The strain along [010] under uniaxial stress at which In5Cu3Sn3Sb (Amm2) reaches a chosen volume per atom

The task is to find the strain along [010] under uniaxial stress at which the volume per atom of In5Cu3Sn3Sb (Amm2) reaches 23.35 Å³, within 0.01 Å³. We answer it with PBEsol calculations in VASP. Calculations are available only at -0.8, 0, +0.8 and +1.6 %, so the answer has to be chosen from among these settings.

At 0 %, the first run gives a value of 23.28 Å³.
We know that stretching a crystal usually gives it more volume. With the value so far too low, this tells us to continue with +0.8 %, and that run yields 23.31 Å³.
Drawing a straight line through the last two results, we expect the target near +1.87 %. We therefore run at +1.6 %, the closest available setting, and obtain 23.35 Å³.
That is close enough to the target, and the search is complete after three runs.